Finding the biaxial strain in the (110) plane that sets the minimum direct gap of GaN (rock salt)

We look for the biaxial strain in the (110) plane at which GaN (rock salt) has a minimum direct gap of 2.792 eV, within 0.030 eV. The runs use LDA in VASP. The available settings are -1.5, -0.75, 0, +0.75 and +1.5 %. No other settings can be run.

Starting at 0 % yields 3.216 eV. That is too high. We need a second point to see the trend and choose -0.75 %. The result is 3.272 eV. The value moved the wrong way, so we try +0.75 % on the other side. The result is 3.006 eV. A straight line through the last two runs reaches the target near +1.96 %. The closest available setting is +1.5 %, which gives 2.793 eV. This lies within the tolerance of the target. The search took four runs.